## Choosing the biaxial strain in the (0001) plane for a set density in WMoTeS3 (P3m1)

This search looks for the biaxial strain in the (0001) plane that gives WMoTeS3 (P3m1) a density of 7.590 g/cm³ ± 0.040 g/cm³. The runs are made with PBE+D3(BJ) in VASP. Results can be obtained at -3, -1.5, 0, +1.5 and +3 % only.

The first run, at +3 %, gives 7.068 g/cm³. So far the value is too low. It is known that stretching a crystal usually lowers its density. This points to +1.5 % as the next setting. The result is 7.235 g/cm³. Joined by a straight line, the last two runs reach the target at about −1.7 %. So the next run is at −1.5 %, the nearest setting available. It gives 7.594 g/cm³. This matches the target of 7.590 g/cm³ within the tolerance. The search stops here.

Below is every run from this search, earliest first.

```json
[
  {"strain (%)": 3, "density (g/cm³)": 7.068},
  {"strain (%)": 1.5, "density (g/cm³)": 7.235},
  {"strain (%)": -1.5, "density (g/cm³)": 7.594}
]
```